**Screening crystals that contain carbon for a target effective hole mass**

To find a crystal among 13 crystals that contain carbon with an effective hole mass of 1.53 mₑ, within 0.07 mₑ, the candidates were calculated one by one with PBEsol, using VASP. Earlier calculations had provided the minimum direct gap for every candidate. These values are given in the following table.

<table>
<tr><th>candidate</th><th>structure</th><th>minimum direct gap (eV)</th></tr>
<tr><td>CaAl2C2</td><td>P-3m1</td><td>1.8</td></tr>
<tr><td>AuCSN</td><td>R3m</td><td>1.5</td></tr>
<tr><td>TiSiC2</td><td>R3m</td><td>1.4</td></tr>
<tr><td>CaCS3</td><td>R-3c</td><td>1.6</td></tr>
<tr><td>CaH2CS3Cl</td><td>C2/m</td><td>0.4</td></tr>
<tr><td>CaZnC2O6</td><td>R-3</td><td>4.9</td></tr>
<tr><td>MgBeC4</td><td>Cmmm</td><td>2.4</td></tr>
<tr><td>SnC2O6</td><td>C222</td><td>2.3</td></tr>
<tr><td>AgCNO</td><td>R3m</td><td>1.7</td></tr>
<tr><td>CdSiCS</td><td>P3m1</td><td>0.8</td></tr>
<tr><td>ZrCO4</td><td>I4_1/amd</td><td>4.5</td></tr>
<tr><td>BPC2</td><td>P222_1</td><td>0.6</td></tr>
<tr><td>Si2SnC3</td><td>P6_3mc</td><td>2.4</td></tr>
</table>

For crystals that contain carbon, a larger minimum direct gap had mostly coincided with a larger effective hole mass in earlier results, so candidates were selected with this in mind.

The search began with CaH2CS3Cl, which gave 1.08 mₑ.

The result was too low. A candidate with a larger minimum direct gap was therefore chosen, TiSiC2 at 1.4 eV, and it gave 1.37 mₑ.

A linear estimate from the last two results put the target near a minimum direct gap of 2.0 eV. The closest remaining candidate was CaAl2C2 (1.8 eV), which gave 0.47 mₑ.

The calculation for CaAl2C2 did not follow the rule of thumb and led away from the target, so the minimum direct gap was not the only factor. Further candidates were then tried. Since the result was too low, the next candidate was chosen with a larger minimum direct gap. This was ZrCO4 (4.5 eV), which gave 2.17 mₑ.

To bring the value down, the search moved to a smaller minimum direct gap: MgBeC4, with 2.4 eV, gave 1.49 mₑ.

The search therefore ended with this crystal, which came within the tolerance of the target.